A series of PBE0@PBE calculations in GPAW 26.7.0 was undertaken to establish the biaxial strain in the (001) plane at which the minimum direct gap of MgZn3O4 (Cm) lies within 0.02 eV of 3.39 eV. Before the present calculations, PBE had been used to relax the crystal structures. Calculations can be carried out only at the following settings: 0, +1.5, +3 and +4.5 %.

The initial run was made at 0 % and produced 3.76 eV. The first run used the setting at one end of the range, and its value came out too high. That leaves only the settings on one side, so +3 % is tried next. It gives 3.51 eV.

A straight line through the last two runs reaches the target at about +4.4 %. The nearest available setting is +4.5 %, which gave 3.38 eV. The tolerance is met, and the search is accordingly closed.